For AlN (wurtzite) we search for the biaxial strain in the (10-10) plane that gives a minimum direct gap of 4.239 eV within 0.007 eV. Each run is a PBEsol calculation in the unnamed plane-wave code. Calculations can be done at -2.4, -1.6, -0.8 and 0 %, and at no other setting.

Our first setting is 0 %. It gives 4.095 eV. With the first run at an end of the range and its value too low, there is just one side left to search. Next in line is -1.6 %, giving 4.197 eV. Fitting a straight line to the last two runs gives an estimate of about -2.26 %. We take -2.4 %, as close as we can get, and obtain 4.236 eV. The result lies within the tolerance, and we stop the search at this point.